Goal: find, among 13 crystals of space group P31m, one with a band gap of 1.41 eV (±0.10 eV). Each candidate is calculated in turn with HSE06 in the unnamed plane-wave code. The crystal structures used here were relaxed with r2SCAN first. The table gives the mean atomic mass, known beforehand for all candidates.

| candidate | mean atomic mass (u) |
|---|---|
| Al6As5N | 46 |
| Al6AsN5 | 26 |
| ZrTi2Zn3N6 | 39 |
| Zn5CdTe6 | 100 |
| GaIn5N6 | 61 |
| B6Sb5P | 59 |
| Ga6Sb3As2P | 80 |
| ZnCd5Te6 | 116 |
| Zr2TiZn3N6 | 43 |
| B6SbP5 | 28 |
| GaB5P6 | 26 |
| Ga6Sb3AsP2 | 77 |
| In6SbAs2P3 | 88 |

Earlier results for crystals of space group P31m show that a higher mean atomic mass mostly goes with a smaller band gap, which guides the choice here. I started with ZrTi2Zn3N6. Its band gap comes out as 2.52 eV. Above the target. A higher mean atomic mass is tried with GaIn5N6 (61 u), which gives 0.97 eV. By a linear estimate the target needs a mean atomic mass of about 55 u. I ran B6Sb5P (59 u), the nearest remaining, and got 1.34 eV. 1.34 eV for B6Sb5P is close enough to 1.41 eV. That took three runs.